What biaxial strain in the (100) plane brings the volume per atom of Co2RhRu (C2/m) to a target value

Using PBE in VASP 6.6.1, I searched for the biaxial strain in the (100) plane at which Co2RhRu (C2/m) has a volume per atom of 12.93 Å³, within 0.03 Å³. Keep in mind that calculations could only be done for -1, 0, +1 and +2 %.

A first run at 0 % yields 12.53 Å³. Here the physics helps: stretching a crystal usually gives it more volume. With the current value too low, the search moves to +1 %, giving 12.72 Å³. From a linear estimate through the last two runs, the target should be near +2.1 %. The closest available setting, +2 %, gives 12.91 Å³. Close enough: the result is within tolerance, and three runs were needed in total.